The aim here is to find the strain along [100] under uniaxial stress at which ZrTiSi4 (F222) has a density of 4.417 g/cm³, give or take 0.007 g/cm³, using calculations with PBE in VASP. The choice is limited, as the calculations can be carried out only at -2.4, -1.2, 0, +1.2 and +2.4 %.

We begin at −1.2 %, which yields 4.526 g/cm³. Because stretching a crystal usually lowers its density, a value that is too high points towards 0 %. Running that setting yields 4.489 g/cm³. A straight line through the last two runs reaches the target at about +2.3 %. The nearest available setting is +2.4 %, which gives 4.415 g/cm³. Close enough to the target of 4.417 g/cm³, that result ends the search.